Among 8 crystals of space group Pbca, one with a minimum optical phonon frequency of 132.0 cm⁻¹ within 3.0 cm⁻¹ is sought. Candidates are calculated one after another using r2SCAN in the unnamed code.

The candidates and their previously known mean atomic mass are as follows.

```
candidate  mean atomic mass (u)
SnO2                       50.2
HfO2                       70.2
TiO2                       26.6
GeO2                       34.9
ZnAs                       70.2
SiO2                       20.0
ZnSb                       93.6
ZrO2                       41.1
```

For crystals of space group Pbca, previous results show a lower minimum optical phonon frequency in most cases where the mean atomic mass is higher. This relation directs the search.

For the first candidate, HfO2, the calculation gives 79.2 cm⁻¹. The value lies below the target. The search therefore moves to SnO2, with a lower mean atomic mass of 50.2 u, and obtains 91.0 cm⁻¹. Since the result is too low, GeO2 is chosen next for its lower mean atomic mass (34.9 u). Its calculation yields 130.8 cm⁻¹. This crystal thus meets the target of 132.0 cm⁻¹ within the tolerance and ends the search after three runs.